**Adjusting the pressure to reach a target volume per atom in SiO2 (rutile)**

I looked for the pressure at which SiO2 (rutile) has a volume per atom of 8.221 Å³, allowing 0.010 Å³ either way, using rigid-ion Morse in LAMMPS. The calculations can only be carried out at 0, 2.5, 5 and 7.5 GPa, so the answer is limited to these settings.

The first run, at 0 GPa, gave 8.353 Å³. With the result too high, I relied on the fact that pressure lowers the volume per atom. That points towards 5 GPa, which gave 8.216 Å³. At 5 GPa the value of 8.216 Å³ meets the target of 8.221 Å³, and the search was complete after two runs. If one interpolates between the runs, a value of exactly 8.221 Å³ corresponds to about 4.82 GPa.